Search over strain along the line at right angles to a shortest lattice vector under uniaxial stress for a specified band gap of MoSeS (single layer)

The aim is to establish, by PBEsol calculations in Quantum ESPRESSO 7.5, the strain along the line at right angles to a shortest lattice vector under uniaxial stress at which the band gap of MoSeS (single layer) equals 1.68 eV to within 0.01 eV. Runs are limited to 0, +0.5, +1 and +2 %, and no intermediate settings are available.

The initial run was made at +1 % and gave 1.66 eV.

The result falls short of the target, but one run cannot show the trend. A second run at +0.5 % gives 1.68 eV.

The result is within tolerance of the target of 1.68 eV, and the search closes here.